The goal is an effective electron mass of 1.15 mₑ for CrPO4 (Cmcm), within 0.01 mₑ, by adjusting the biaxial strain in the (001) plane. The runs below were done with PBEsol in VASP 6.6.1. Runs can be set up at -3, -1.5, 0, +1.5 and +3 %, but not at any setting other than these.

Starting at 0 %, the calculation gives 1.19 mₑ. Since the result is too high and a single run cannot tell the direction, I checked +3 % as well. The result there is 1.13 mₑ. A linear estimate based on the last two runs suggests +2.0 %. The closest setting is +1.5 %, and the calculation there gives 1.15 mₑ. This result is close enough to 1.15 mₑ, and the search ends after three runs.